# Choosing among crystals of space group I-4 by band gap

Which of 12 crystals of space group I-4 has a band gap of 1.7 eV, to within 0.2 eV? The band gap is calculated for one candidate at a time, with PBE0@PBE in GPAW. The geometries come from an earlier relaxation with PBE. We already know the mean atomic mass of all the candidates. The values are listed below.

| candidate | mean atomic mass (u) |
|---|---|
| HfSnSe4 | 102.18 |
| AlAsO4 | 27.65 |
| AlNO4 | 17.50 |
| AlPO4 | 20.33 |
| SnCO4 | 32.45 |
| AlGaAg2S4 | 55.09 |
| SiGeO4 | 27.45 |
| Al2CdTe4 | 96.68 |
| Ba2WMoO8 | 56.87 |
| HfSnS4 | 70.91 |
| HfSnTe4 | 134.60 |
| Al2GaBN4 | 23.82 |

Earlier results for crystals of space group I-4 show that those with a higher mean atomic mass mostly have a smaller band gap, and we use this to guide the choice.

Our first candidate, AlNO4, gives 8.6 eV.

To bring the value down, we pick a crystal with a higher mean atomic mass: HfSnTe4, at 134.60 u. This gives 1.6 eV.

As this falls within the tolerance, the search ends with this crystal, after two runs in total.